The question is which biaxial strain in its plane brings the density of states near the Fermi level of SrZrTe6 (single layer) to 0.486 states/eV per atom, within 0.005 states/eV per atom. Calculations with PBEsol in VASP answer it. The set of possible settings is limited to 0, +1.2, +2.4 and +3.6 %.

The search starts at 0 %. The result is 0.385 states/eV per atom.

The first setting lay at the edge of the range. The resulting value was too low. The search could only continue in one direction. It continued with +2.4 %. The value there is 0.448 states/eV per atom.

A straight line through the last two runs reaches the target near +3.8 %. The nearest available setting is +3.6 %. It gives 0.485 states/eV per atom.

This meets the target of 0.486 states/eV per atom within the tolerance. The search stops after three runs.